At which biaxial strain in the (0001) plane does MnFe2 (CdI2 type) reach a mean nearest-neighbour distance of 2.2960 Å, within 0.0050 Å? We answer this with LDA calculations in GPAW 26.7.0. The available settings are -4.5, -3, -1.5 and 0 %, and runs are limited to these.

A first run at 0 % returns 2.3946 Å.

So far the result is too high. Given that stretching a crystal usually moves its atoms apart, −1.5 % is the natural next step, and it gives 2.3670 Å.

From a straight line through the two latest results, the target should lie near −5.4 %. The closest setting, −4.5 %, gives 2.2950 Å.

This lies within the tolerance of the target, so the search ends after three runs.